Which of 16 crystals that contain tantalum has a mean nearest-neighbour distance of 2.0885 Å, within 0.0400 Å? The mean nearest-neighbour distance is calculated for one candidate at a time with SevenNet-0 in SevenNet.

The candidates and their known mean atomic masses appear in the table.

```
candidate,structure,mean atomic mass (u)
LaTaSn2O6,Fm-3m,65
Sc2TaNbAgAu,Cm,111
TaWN2,P-3m1,98
TaW2Mo2,I4/mmm,148
TaNbCo6,P4/mmm,78
TaVBi2O8,P2/c,65
Ba3TaGa3Si2O14,P321,47
Ta2W,Fmmm,182
HfTa2Nb3N6,Cm,75
Ti2Ta2NbVC6,Amm2,56
Zr2HfTaO8,P-4m2,56
TaNO,C2/m,70
TiTaCo2,P4/mmm,87
Ta2VN3,P-6,76
TaBe12,I4/mmm,22
TaInSi2O8,I-4m2,40
```

For crystals that contain tantalum, previous results link the two properties. A higher mean atomic mass usually comes with a larger mean nearest-neighbour distance. This guides the choice. For TiTaCo2, the first candidate, the calculation yields 2.5671 Å. The value lies above the target. A lower mean atomic mass is called for, and TaInSi2O8, at 40 u, gives 1.7221 Å. The value lies below the target. A higher mean atomic mass is called for, and Ta2VN3, at 76 u, gives 2.0627 Å. This lies within the tolerance. This crystal is the one that was sought.